Using MACE-MPA-0+D3(BJ) in MACE, we calculate the lattice parameter b of Al5InAs6 (Cm) at several values of the share of Al replaced by Zn until it reaches 4.0617 Å, within 0.0009 Å. Here the available settings are 0, 6.67, 10 and 20 %, and results exist for no others.

At 6.67 %, the first run gives a value of 4.0530 Å. Since the result is too low and a single point gives no direction, a second run at 10 % is needed. It yields 4.0579 Å. This moved towards the target but fell short, so we go further, to 20 %, and obtain 4.0615 Å. The result agrees with 4.0617 Å to within the tolerance, and no further runs are needed.